Runs with MACE-MPA-0 in MACE determine at which pressure the change in volume per atom of ZrHf2MoN4 (P3m1) equals -2.7 %, within 0.1 %. Only the settings 2.5, 5, 7.5 and 10 GPa are available for runs.

We start at 2.5 GPa and obtain -1.0 %. An extreme setting gives the first value, and that value is too high. The search therefore continues on the one remaining side with 5 GPa, which returns -1.9 %. The last two runs, joined by a straight line, point to roughly 7.2 GPa. At 7.5 GPa, the nearest available setting, the result is -2.7 %. The result matches the target of -2.7 % within the tolerance, and the search stops after three runs.